This entry follows a search among 9 crystals that contain tin for a minimum direct gap of 2.822 eV, to within 0.060 eV. Each candidate was calculated in turn with PBE in the unnamed plane-wave code. For reference, here is the formation energy of every candidate, taken from previous calculations.

```
candidate           formation energy (eV/atom)
Ba2TiSnO6 (P4mm)                        -2.640
MgCdSn2O6 (R3)                          -1.723
HfSn3O8 (P-4m2)                         -1.944
ZrGe3Sn2O9 (P-3m1)                      -1.414
Sr2ZrSnO6 (P4/mmm)                      -2.706
GeSn3O8 (P2/m)                          -1.574
HfSi2SnO8 (I-4m2)                       -2.588
SiGeSnN4 (P2_1/m)                       -0.172
ZrHfSn2O8 (Pmmm)                        -2.506
```

Within crystals that contain tin, the formation energy and the minimum direct gap have mostly moved in opposite directions in earlier results: a higher formation energy, a smaller minimum direct gap. That helps decide where to look. First in line is HfSn3O8. Its minimum direct gap is 1.234 eV. Since the value is too low, the next candidate should have a lower formation energy. That is Sr2ZrSnO6, at -2.706 eV/atom, and it yields 2.776 eV. This crystal is the one we were looking for, so the search stops here.